At what biaxial strain in its plane would the film height of Sb2Te2Se (single layer) reach 7.10 Å, within 0.01 Å? Calculations with PBE in CP2K were used to find out. Only a fixed set of settings was available for the simulations: -0.5, 0, +0.5 and +1 %.

The initial run was made at 0 % and gave 7.14 Å.

The value was above the target, but one run gave no direction, so the next was made at +1 %, giving 7.07 Å.

Fitting a straight line to the last two runs gave an estimate of about +0.57 %. The closest available setting was +0.5 %, and it yielded 7.10 Å.

That settled it. The result lay within the tolerance, and three runs had been enough.

The following table gathers the runs described so far, from first to last.

| strain (%) | height (Å) |
|---|---|
| 0 | 7.14 |
| 1 | 7.07 |
| 0.5 | 7.10 |